The question here is at which shear strain between [100] and [010] the mean nearest-neighbour distance of Bi2IBr (Cm) reaches 3.006 Å, within 0.001 Å. We'll answer it with PBE+D3(BJ) calculations in GPAW. We can only run it at 0, +1.5, +3 and +4.5 %, so those are the settings to pick from.

First try: 0 %, which gives 3.015 Å.

Too high on the first try, and that was at the end of the range, so there is nothing further in that direction. We go to +3 %, which comes out at 3.006 Å.

This is close enough to 3.006 Å, within the tolerance, so the search is done after two runs.